The target was a volume per atom of 10.48 Å³, within 0.03 Å³, for HfMoN2 (P-6m2), to be reached by choosing the pressure. The calculations were done with rev-vdW-DF2 in CP2K 2026.2. Runs were possible only at 0, 5, 10 and 15 GPa.

The starting point was 0 GPa, where the value came out as 10.98 Å³. The value so far was too high. Since pressure lowers the volume per atom, the next run used 10 GPa, which gave 10.63 Å³. A linear estimate from the last two runs put the target at about 14.3 GPa, so the next run was at 15 GPa, the closest setting available. It gave 10.48 Å³. That value was close enough to 10.48 Å³, and the search stopped there, having taken three runs.